Calculations with PET-OMAD-S, run in UPET 0.3.1, are used to locate the strain along [1-100] under uniaxial stress at which the mean nearest-neighbour distance of Zn2Cd3Se2S3 (R3m) comes to 2.414 Å, with a tolerance of 0.001 Å. Calculations are available at -4.5, -3, -1.5 and 0 % and at no other settings.

At 0 %, the starting point, the result is 2.423 Å. With the current result too high, the next step follows from the fact that stretching a crystal usually moves its atoms apart. That step is -3 %, and its value is 2.414 Å. The target of 2.414 Å is thereby met within the tolerance, after two runs in all.